Calculations with PBEsol in VASP 6.6.1 are used to find the pressure at which LiCu4As2P (P4/mmm) has a mean nearest-neighbour distance of 2.286 Å. A deviation of up to 0.005 Å is accepted. A run can be set up at 0, 4, 8, 12 and 16 GPa, but not at any other setting.

Starting at 0 GPa, the calculation gives 2.360 Å. So far the result is too high. It is known that pressure usually brings the atoms closer together. This points to 4 GPa as the next setting, which gives 2.318 Å. A straight line through the last two runs reaches the target at about 7.0 GPa. The nearest available setting is 8 GPa, which gives 2.317 Å. The change was in the right direction but too small. Continuing to 16 GPa gives 2.265 Å. By a linear estimate from the last two runs, the target lies at about 12.8 GPa. The next run uses the nearest setting, 12 GPa, and gives 2.289 Å. That meets the target within the tolerance, so the search finishes with five runs.